Target: a pressure of −1.6 GPa for HgSb (zinc blende), within 0.2 GPa. Parameter: volume per atom. Method: PBEsol in the unnamed code. Runs are limited to 31.502, 32.158, 32.814, 33.471 and 34.127 Å³.

Run 1 at 32.814 Å³ gives 0.0 GPa. The last value is too high. Because a smaller volume means a higher pressure, the search moves to 33.471 Å³. The result there is −0.9 GPa. The linear estimate is 33.98 Å³. The next run is therefore at 34.127 Å³, and it gives −1.6 GPa. This is within the tolerance, and the search ends.